# Finding the pressure that gives Li2O (antifluorite) a target bulk modulus

We determine the pressure at which Li2O (antifluorite) has a bulk modulus of 96.59 GPa. The tolerance is 2.00 GPa. Calculations use PBEsol as implemented in Quantum ESPRESSO. Calculations are available only at 0, 2.5, 5 and 10 GPa.

The initial setting is 0 GPa. It yields 83.37 GPa.

A value that is too low results from the first, extreme setting. Only the settings on one side stay in play. 2.5 GPa follows and gives 92.99 GPa.

The last step approached the target without reaching it. We push on to 5 GPa and obtain 102.23 GPa.

Between 2.5 GPa and 5 GPa, two neighbouring settings, the result passes the target of 96.59 GPa. Both results lie outside the tolerance. With 92.99 GPa, 2.5 GPa is the closer of the two. The target would be reached at roughly 3.5 GPa on a straight line.

A complete list of runs, in order of execution, follows.

```
pressure (GPa),bulk modulus (GPa)
0,83.37
2.5,92.99
5,102.23
```